### The uniaxial stress of In2Ag5Au (C222) as a function of strain along [010] under uniaxial stress

At which strain along [010] under uniaxial stress does the uniaxial stress of In2Ag5Au (C222) reach -0.87 GPa, within 0.09 GPa? This is answered here by calculations with PBEsol in VASP 6.6.1. For reference, the available settings are -1.6, -0.8, +0.8 and +1.6 %, and no others.

At -0.8 %, the first calculation yields -0.48 GPa. So far the result is too high, and more stretching needs more tensile stress. The search therefore continues with -1.6 %, and the value becomes -0.90 GPa. The search is complete: -1.6 % gives -0.90 GPa, within the tolerance. An interpolation between the runs places an exact value of -0.87 GPa at roughly -1.543 %.